The question here is which strain along [11-20] under uniaxial stress gives Al3GaO6 (R-3) a mean nearest-neighbour distance of 1.883 Å, within 0.001 Å, and we settled it with PBE calculations in VASP. Calculations are available only at -1, 0, +1 and +2 %, so the answer is limited to these settings.

The first run, at -1 %, gives 1.877 Å. It is known that stretching a crystal usually moves its atoms apart. As the value so far is too low, the search turned to 0 %, where the result was 1.883 Å. With this the target of 1.883 Å is met within the tolerance, and the search is complete.